Sought here is the biaxial strain in the (001) plane at which Si4Ge5Sn (I-4m2) attains a mean nearest-neighbour distance of 2.440 Å, within 0.002 Å, as calculated with PBE in VASP. Runs are restricted to -1.5, 0, +1.5 and +3 %, and no intermediate settings can be computed.

The first run, at +3 %, gives 2.490 Å.

It is known that stretching a crystal usually moves its atoms apart. As the current value is too high, the next setting is +1.5 %, and it gives 2.474 Å.

The last two runs, joined by a straight line, point to about -1.7 %. Taking the nearest setting, -1.5 %, gives 2.441 Å.

With this, the search is complete after three runs.